We sought, among 9 crystals of space group Pmc2_1, a crystal with a minimum direct gap of 1.146 eV to within 0.100 eV. Candidates were calculated one after another with PBE using Quantum ESPRESSO.

Values of the volume per atom from earlier calculations are collected for all candidates in the following table.

| candidate | volume per atom (Å³) |
|---|---|
| TaGaO4 | 12.63 |
| GaInAsP | 24.92 |
| TaNbCu2S6 | 20.17 |
| Cu2ICl | 23.81 |
| InAlN2 | 13.08 |
| TaNbAu2S6 | 22.21 |
| CaF2 | 14.65 |
| YGaN2 | 14.73 |
| PbSnS2 | 26.46 |

For crystals of space group Pmc2_1, earlier results indicate that the minimum direct gap is mostly smaller where the volume per atom is larger. The search made use of this relation. For CaF2, the first candidate, the calculation yields 6.675 eV. To lower the result, we selected a crystal with a larger volume per atom: PbSnS2, at 26.46 Å³. Its calculation yields 1.148 eV. This agrees with the target of 1.146 eV within the tolerance, so this crystal is the one sought, identified after two runs.